**Selection by maximum zone-centre phonon frequency without LO shift from crystals of three elements**

Target: maximum zone-centre phonon frequency without LO shift of 342.4 cm⁻¹ (tolerance 8.0 cm⁻¹). Candidates: 9 crystals of three elements. Method: Stillinger-Weber, LAMMPS, one candidate per run.

For each candidate, the volume per atom from earlier calculations is listed below.

```
candidate  structure  volume per atom (Å³)
Zn2TeSe       Pmn2_1                25.598
HgZnTe2         P3m1                30.882
CdHg4Se5        Imm2                28.056
ZnHg2Te3        Imm2                31.814
Zn5Cd2S7         R3m                21.129
Hg4TeSe3          Cm                29.469
Zn3Hg2Te5      I-4m2                30.411
Zn6Se5S           Cm                22.302
ZnCd3Se4          Pm                26.379
```

Trend used for selection, valid for crystals of three elements: a larger volume per atom usually goes with a lower maximum zone-centre phonon frequency without LO shift, according to earlier results. The first candidate is Hg4TeSe3. Its maximum zone-centre phonon frequency without LO shift is 211.4 cm⁻¹. This is too low, so a crystal with a smaller volume per atom is next: Zn6Se5S, with 22.302 Å³. It gives 431.8 cm⁻¹. A straight line through the last two results puts the target at a volume per atom of about 25.209 Å³. Of the candidates left, Zn2TeSe comes nearest, at 25.598 Å³, and it gives 320.1 cm⁻¹. The search ended without a match. Based on the results so far and the rule that guided the search, the wanted crystal should have a volume per atom between 22.302 Å³ and 25.598 Å³. None of the untried candidates lies in that range. The closest result was that of Zn2TeSe, at 320.1 cm⁻¹.